## Screening crystals of space group Pm for a chosen Young's modulus

One at a time, 11 crystals of space group Pm are calculated with MACE-MPA-0 in MACE until one has a Young's modulus of 192.89 GPa, within 6.00 GPa. Earlier calculations supply the following values of volume per atom:

| candidate | volume per atom (Å³) |
|---|---|
| FeCo2NiPd4 | 13.574 |
| CrFe3NiPt | 12.463 |
| LaGd3O6 | 15.013 |
| AlCu3Ag3Sn | 16.019 |
| PdPtRu2Si4 | 14.411 |
| Ti2Mo2CN | 12.279 |
| LaLu2YB16 | 10.214 |
| WPbO5 | 14.468 |
| Ga2B2SbAsN2 | 14.280 |
| Mg3Cu5O8 | 11.885 |
| ZrHfTa2O8 | 11.082 |

Among crystals of space group Pm, a larger volume per atom mostly goes with lower values of Young's modulus, according to earlier results. The search uses this.

1. Calculated first, LaLu2YB16 gives 302.91 GPa.
2. The value is too high, so CrFe3NiPt is tried next for its larger volume per atom of 12.463 Å³. It gives 125.03 GPa.
3. A linear estimate from the last two results points to a volume per atom of about 11.605 Å³. The nearest remaining candidate is Mg3Cu5O8, at 11.885 Å³, which gives 64.79 GPa.
4. Moving to Mg3Cu5O8 took the result away from the target, so the volume per atom is only a rough guide. The search goes on. We are below the target, so we go to ZrHfTa2O8, whose volume per atom is smaller at 11.082 Å³. This gives 189.22 GPa.

That meets the target of 192.89 GPa, and the search stops after four runs.